Among 16 crystals that contain tungsten, one with a formation energy of -0.7171 eV/atom, within 0.1000 eV/atom, was sought by calculating candidates in sequence with SIESTA 5.4.2 and LDA. The mean nearest-neighbour distance of each candidate is known from earlier calculations and is listed in the following table.

| candidate | mean nearest-neighbour distance (Å) |
|---|---|
| WSnSe4 (P2/m) | 2.5615 |
| TaW (Cmmm) | 2.7398 |
| WO3 (ReO3 type) | 1.8923 |
| W2MoSe3S3 (Cm) | 2.4325 |
| WMo3Se8 (P-6m2) | 2.5289 |
| NbW3C4 (Pm-3m) | 2.1759 |
| WMo3O8 (P2/m) | 1.9456 |
| WMoP2Br2 (P-6m2) | 2.5236 |
| NbW2MoSe5S3 (Pm) | 2.4530 |
| Hf2WMoO10 (Cm) | 1.8837 |
| Nb2WMo2 (C2/m) | 2.7085 |
| TaW3Se8 (Imm2) | 2.5415 |
| NbWO4 (Cmmm) | 1.9796 |
| AlW (Cmmm) | 2.6671 |
| TiW (Fd-3m) | 2.7125 |
| W2Mo2Se7S (P3m1) | 2.5092 |

In earlier results for crystals that contain tungsten, those with a larger mean nearest-neighbour distance mostly had a higher formation energy. I relied on this when choosing the next candidate.

1. I began with WMo3O8, which gave -2.3816 eV/atom.
2. The value was too low. W2MoSe3S3 has a larger mean nearest-neighbour distance (2.4325 Å) and gave -0.8505 eV/atom.
3. From the last two results, a linear estimate pointed to a mean nearest-neighbour distance of about 2.4749 Å. Among the remaining candidates, NbW2MoSe5S3 was closest, with 2.4530 Å, and its result was -0.8420 eV/atom.
4. This is too low, so I turned to a crystal with a larger mean nearest-neighbour distance: W2Mo2Se7S, whose mean nearest-neighbour distance is 2.5092 Å. It gave -0.6671 eV/atom.

That places the crystal within the tolerance, and the search among the candidates ended there.